# Finding the share of Hf replaced by Zr that gives HfO2 (P4_2/nmc) a chosen lattice parameter a

The aim is to find the share of Hf replaced by Zr that brings the lattice parameter a of HfO2 (P4_2/nmc) to 3.5733 Å, to within 0.0020 Å. Calculations use HSE06 in VASP 6.6.1. Runs can only be done at 0, 25, 50, 75 and 100 %.

A first run at 25 % returns 3.5648 Å. That is too low, and one run does not show which way to go, so a second run follows at 75 %. It gives 3.5823 Å. Next, a linear estimate: about 49 %. The nearest available setting is 50 %, and it gives 3.5737 Å. That is close enough to the target of 3.5733 Å, and the search stops here.